### GaSb (zinc blende): solving for the share of Sb replaced by P at a wanted transverse speed of sound

Question: at what share of Sb replaced by P does the transverse speed of sound of GaSb (zinc blende) reach 2.971 km/s, within 0.070 km/s? I answered this with PBEsol calculations in VASP 6.6.1. There are no runs outside 0, 25, 50, 75 and 100 %, so intermediate settings cannot be checked.

First run, at 50 %: 2.766 km/s.

Too low. With a single point the direction is unknown, so a second run at 75 %: 3.117 km/s. Between 50 % and 75 % there is no other available setting, and the target, 2.971 km/s, lies between their results without either one being within the tolerance. 75 % comes closest with 3.117 km/s. Interpolating linearly gives roughly 65 % for the target.